Which of 10 crystals of space group R-3m has a bulk modulus of 302.0 GPa, to within 8.0 GPa? To answer this, the bulk modulus is calculated candidate by candidate with PBEsol, using the unnamed code. The table below gives, for each candidate, the mean nearest-neighbour distance obtained in earlier calculations.

```
candidate    mean nearest-neighbour distance (Å)
ZrTa6C7                                    2.227
HfGe5N8                                    1.944
NbAlC2                                     2.172
Cs4ZrGeCl12                                2.661
ZrSi5N8                                    1.844
HfZn3Ga3                                   2.740
Zr3NbC2N2                                  2.265
ScGaN2                                     2.161
Hf2AlC                                     2.432
SiC4                                       1.605
```

In earlier results for crystals of space group R-3m, those with a larger mean nearest-neighbour distance have mostly shown a lower bulk modulus, and the selection of candidates relies on this.

The first candidate is HfZn3Ga3, for which the bulk modulus comes out as 88.6 GPa. This is too low, so the next candidate should have a smaller mean nearest-neighbour distance. We choose HfGe5N8, whose mean nearest-neighbour distance is 1.944 Å, and obtain 214.1 GPa. Because the last result is too low, we move to SiC4, whose mean nearest-neighbour distance of 1.605 Å is smaller. The calculation yields 300.8 GPa. This crystal thus meets the target within the tolerance, which concludes the search after three runs.